Target: a uniaxial stress of −1.872 GPa for MnFeGe2 (P2_1), within 0.300 GPa, set by strain along [100] under uniaxial stress. Runs use PBE in the unnamed plane-wave code. The choice of setting is restricted to -1.6, -0.8, +0.8 and +1.6 %.

A first run at +0.8 % yields 1.604 GPa. The value so far is too high. Since more stretching needs more tensile stress, the next setting is −0.8 %, which gives −1.726 GPa. The target −1.872 GPa is met within the tolerance, which ends the search after two runs.